We look for the share of Pd replaced by Au that gives Pd (fcc) a density of 19.00 g/cm³, within 0.30 g/cm³. Each run is a PBEsol calculation in SIESTA. Runs were possible at a fixed set of settings only. These were 0, 25, 50, 75 and 100 %.

A first calculation at 25 % gives 14.16 g/cm³. The result is below the target. We need a second point to learn the direction. At 0 %, we get 12.17 g/cm³. Fitting a straight line to the last two runs gives about 86 %. So the next run is at 75 %. It gives 17.65 g/cm³. A linear estimate from the last two results points to about 93 %. We run the closest setting, 100 %, and get 19.09 g/cm³. The target is reached at 100 %, where the result is 19.09 g/cm³.